Search over pressure for the lattice parameter a of Zr3HfS8 (I-42m)

Calculations with GFN1-xTB in tblite 0.8.0 were used to find the pressure at which the lattice parameter a of Zr3HfS8 (I-42m) came to 6.2519 Å, to within 0.0020 Å. Runs were available for 0, 0.5, 1 and 1.5 GPa, and only for these.

The run at 0 GPa came first and yielded 6.2618 Å. It is known that pressure usually shortens the lattice parameters. With the value too high, 1 GPa was chosen next and gave 6.2397 Å. A straight line through the last two runs reached the target at about 0.45 GPa. The nearest available setting was 0.5 GPa, which gave 6.2508 Å. This was within the tolerance, and the search ended after three runs.